To determine the biaxial strain in the (0001) plane at which AlBN2 (P3m1) attains a band gap of 5.40 eV, within 0.04 eV, a series of G0W0@PBEsol calculations was carried out in VASP. The underlying structures are those obtained from an earlier relaxation with PBEsol. Only the settings -4.5, -3, -1.5 and 0 % can be examined, as the runs are restricted to these values.

Starting at 0 %, the calculation gives 5.61 eV. With the first run placed at one end of the range of settings and its result too high, the remaining candidates all lay on one side, and the following run, at −1.5 %, gave 5.38 eV. That result falls within the tolerance, which brought the search to an end. The runs suggest, on interpolation, that exactly 5.40 eV is reached at about −1.37 %.